The question: which of 8 crystals of space group P6_3/mmc has a bulk modulus of 66.13 GPa, within 8.00 GPa? We calculate the bulk modulus with PET-MAD-S 1.6+D3(BJ) in UPET 0.3.1, one candidate at a time. Earlier calculations give us the mean nearest-neighbour distance of every candidate, listed below.

```
candidate  mean nearest-neighbour distance (Å)
ScN                                       2.13
CaMoN2                                    2.19
WS2                                       2.41
WO2                                       2.04
WSe2                                      2.53
NaHgSb                                    3.01
KHgSb                                     3.09
ZnMoN2                                    2.12
```

The choice is guided by earlier results for crystals of space group P6_3/mmc, in which those with a larger mean nearest-neighbour distance mostly have a lower bulk modulus.

The first candidate, KHgSb, comes out at 26.07 GPa. Below the target, so we choose NaHgSb, whose mean nearest-neighbour distance of 3.01 Å is smaller, and obtain 31.66 GPa. The last two results, joined by a straight line, suggest a mean nearest-neighbour distance of about 2.52 Å. Nearest among the rest is WSe2 with 2.53 Å, and it comes out at 41.11 GPa. That is too low, so next we take a crystal with a smaller mean nearest-neighbour distance: WS2, whose mean nearest-neighbour distance is 2.41 Å. It gives 70.75 GPa. That is within the tolerance, so the search is over.